Target: a Fermi velocity of 4.94 ×10⁵ m/s (tolerance 0.02 ×10⁵ m/s) for TiNbGa2 (Pmmm), to be reached by adjusting the biaxial strain in the (001) plane. Method LDA, code GPAW 26.7.0. The choice of setting is restricted to -2.25, -1.5, -0.75 and 0 %.

At 0 %, the result is 4.69 ×10⁵ m/s. Too low at the extreme setting, so the next run moves inward. At −0.75 % the result is 4.79 ×10⁵ m/s. The direction was right, but the step was too short. Continuing to −1.5 % gives 4.93 ×10⁵ m/s. This is within the tolerance, and the search ends after three runs.